The question is at which biaxial strain in the (100) plane the volume per atom of Ga2In2Te3Se (Fmm2) reaches 31.33 Å³, within 0.10 Å³. We answer it with r2SCAN calculations in GPAW. The settings we can actually compute are -3, -1.5, 0, +1.5 and +3 %, and no others.

At 0 % the result is 29.84 Å³.
The current value is too low, and stretching a crystal usually gives it more volume. So the next run uses +3 %. The result is 31.36 Å³.
That is inside the tolerance. No further runs are needed.